## TiS2 (single layer): the share of S replaced by Se required for a given lattice parameter a

The question was at which share of S replaced by Se the lattice parameter a of TiS2 (single layer) reaches 3.310 Å, within 0.003 Å. It was answered by calculations with GFN1-xTB in tblite 0.8.0. The settings at which runs are possible are limited to 0, 25, 50, 75 and 100 %.

First, a run at 0 % was made, giving 3.285 Å. Since the first run already used an extreme setting and its value came out too low, the search could only continue in one direction. The next run was made at 25 %, which gave 3.301 Å.

A straight line through the last two results gives about 39 % for the target. The nearest available setting is 50 %, which gave 3.309 Å. The search was finished after three runs: at 50 %, 3.309 Å was obtained, which meets the target of 3.310 Å.